The question here is which share of Ta replaced by V gives TaB2 (P6/mmm) a mean nearest-neighbour distance of 1.91 Å, to within 0.01 Å. Calculations with PBEsol, run in Quantum ESPRESSO, are used to answer it. The possible settings for a run are limited to 0, 33.3, 66.7 and 100 %, so the answer has to be found among these values.

Run 1 is made at 33.3 %. It gives 1.95 Å.
The result exceeds the target. With only one run the direction is unclear, so 100 % is tried as a second point and gives 1.91 Å.
With 1.91 Å, the run at 100 % meets the target. The answer is therefore 100 %, found after two runs.